Reaching a chosen minimum direct gap in GaInP2 (P-4m2) by adjusting the biaxial strain in the (001) plane

We determine the biaxial strain in the (001) plane at which the minimum direct gap of GaInP2 (P-4m2) reaches 1.293 eV within 0.010 eV, using rSCAN calculations in VASP. Runs are available at -2, -1, 0, +1 and +2 % and at no intermediate values.

Starting from 0 %, the result is 1.339 eV. The value exceeds the target. Since a single run gives no direction, we try +1 % next, obtaining 1.291 eV. Agreement with the target of 1.293 eV is within the tolerance, which concludes the search after two runs. By interpolation, a value of exactly 1.293 eV lies at about +0.96 %.